This search varies the biaxial strain in the (110) plane for ZrO2 (P4_2/nmc). The target electronic permittivity is 5.524, within 0.007. Each run is a calculation with PBE in VASP. Calculations can be done at -3, -1.5, 0, +1.5 and +3 % and at no other setting.

Run 1 is at 0 %. It gives 5.486.

Too low. With one run, the way to go is unclear. The second run, at -3 %, gives 5.568.

The last two runs define a straight line. It meets the target near -1.4 %. The closest setting is -1.5 %, which gives 5.523.

This is within the tolerance. The search ends.